# Searching lead-doped crystals for a target change in volume per atom

Which of 11 lead-doped crystals has a change in volume per atom of 2.10 %, within 0.10 %? We calculate the change in volume per atom candidate by candidate with PBEsol in VASP 6.6.1. Earlier calculations give the distance to the site's neighbours for every candidate, as the following table shows.

```
candidate   crystal structure                      defect  mean distance to neighbours (Å)
AlIn2N3                  P3m1  Pb-doped, cell of 24 atoms                           2.2799
AlIn2SbAs2               Imm2  Pb-doped, cell of 30 atoms                           2.7687
Ti2Nb2CN3              I4/mmm  Pb-doped, cell of 32 atoms                           2.2738
Al3Ga2AsP4                R3m  Pb-doped, cell of 30 atoms                           2.6715
ScAl4InN6                  Cm  Pb-doped, cell of 36 atoms                           2.2527
LaYO3                    P3m1  Pb-doped, cell of 30 atoms                           2.2808
ScAlGa2N4               P-42m  Pb-doped, cell of 32 atoms                           2.2930
Mg4AlSb                  R-3m  Pb-doped, cell of 24 atoms                           3.1573
VAg3O4                   C2/c  Pb-doped, cell of 32 atoms                           2.4822
AlGaInN3                 P3m1  Pb-doped, cell of 24 atoms                           2.2252
Al3CuAg                  P3m1  Pb-doped, cell of 30 atoms                           3.0589
```

Among lead-doped crystals, a larger distance to the site's neighbours has mostly gone together with a smaller change in volume per atom in earlier results, and the search makes use of this.

1. The first candidate is Pb-doped Ti2Nb2CN3, and its change in volume per atom comes out as 3.10 %.
2. To lower the result, we pick Pb-doped VAg3O4, whose distance to the site's neighbours is larger at 2.4822 Å. The calculation gives 2.05 %.

This crystal matches the target of 2.10 %, and the search stops after two runs.